### The pressure at which Cu2Ag3AuSn2 (Amm2) reaches a set density

Runs with MACE-MPA-0 in MACE are used to find the pressure at which Cu2Ag3AuSn2 (Amm2) reaches a density of 11.9 g/cm³. A deviation of up to 0.1 g/cm³ is accepted. Calculations are available only at 0, 5, 10, 15 and 20 GPa.

A first calculation at 0 GPa yields 10.2 g/cm³. A result that is too low calls for a change of setting. The change is chosen because pressure raises the density. 5 GPa is taken next. It yields 10.8 g/cm³. By a straight line through the last two results, the target lies at about 14.2 GPa. Of the available settings, 15 GPa is nearest. It yields 11.6 g/cm³. A straight line through the last two runs reaches the target at about 18.8 GPa. The nearest available setting is 20 GPa. It gives 11.9 g/cm³. This is within the tolerance. The search ends here.